Finding the share of Au replaced by Ag that gives MgAu (CsCl type) the wanted lattice parameter a

We want to find the share of Au replaced by Ag at which MgAu (CsCl type) has a lattice parameter a of 3.308 Å, within 0.001 Å. The runs are done with SevenNet-l3i5 in SevenNet 0.13.0. Keep in mind that calculations are available only at 0, 25, 75 and 100 %, so the answer has to be one of these settings.

The first run, at 25 %, gives 3.313 Å. This is too high, and one run does not tell us which way to go. A second run at 0 % gives 3.308 Å. The target is met within the tolerance, and the search is complete.